### The formation energy across crystals that contain molybdenum: a search for one value

The task: find, among 13 crystals that contain molybdenum, a crystal whose formation energy is -0.5004 eV/atom, within 0.0700 eV/atom. Each candidate gets its own LDA calculation in VASP 6.6.1.

We already know the mean atomic mass of every candidate, as the table shows.

```
candidate,structure,mean atomic mass (u)
Mo3Sn,Pm-3n,101.6
AgIrWMo,Pmm2,145.0
NbMo2,CdI2 type,94.9
TaNbAgMo3,Cmm2,111.6
ReMoO6,P4/mnc,47.3
NiPtMo2,Pmmm,111.4
W2MoSi5Ge,Fmm2,75.2
Zr3MoN4,P-6m2,53.2
VW2MoSi8,P4/mmm,61.6
Ni4Mo,I4/m,66.1
Zr3MoN2,Imm2,66.3
Mo2P2O,R-3m,54.0
Nb3AlPtMo3,Pmm2,98.6
```

The choice follows a trend seen in earlier results for crystals that contain molybdenum. Those with a higher mean atomic mass mostly have a higher formation energy.

We start with Zr3MoN4, whose formation energy comes out at -1.6901 eV/atom. The result falls short, so we pick Mo3Sn, whose mean atomic mass is higher at 101.6 u. We obtain 0.0089 eV/atom. A straight line through the last two results puts the target at a mean atomic mass of about 87.1 u. Of the candidates left, NbMo2 comes nearest (94.9 u), and it gives -0.0782 eV/atom. We fit a straight line to the last two results and read off a mean atomic mass of about 62.4 u. Next is VW2MoSi8, whose mean atomic mass of 61.6 u is closest. It gives -0.4930 eV/atom. With this crystal the search is complete after four runs, since it is the one we are looking for.